## A search among crystals of space group Immm that contain nickel for a chosen bulk modulus

Calculations in UPET with PET-OMat-S give the bulk modulus of one candidate at a time. The search covers 11 crystals of space group Immm that contain nickel. The target is 192 GPa, within 4 GPa.

We start from earlier calculations. They give the following volume per atom for the candidates.

```
candidate   volume per atom (Å³)
Ni2IrSi6                    14.0
CoNi2Ge6                    15.3
Co2Ni3Si10                  13.0
Ni4PdSi10                   13.9
In6Ni4CuAu                  18.7
Sr3Ni2O5                    14.2
VNi2                        11.4
Ni4Pd                       11.8
NiAg2                       15.3
Co2Ni5                      10.8
Ni4PtSi10                   13.9
```

Earlier results for crystals of space group Immm that contain nickel show a trend. Those with a larger volume per atom mostly have a lower bulk modulus. This guides the choice.

1. We start with VNi2. The result is 199 GPa.
2. That is too high. So a crystal with a larger volume per atom comes next: Ni4Pd, whose volume per atom is 11.8 Å³. It gives 192 GPa.

It meets the tolerance. This crystal is the answer, found after two runs.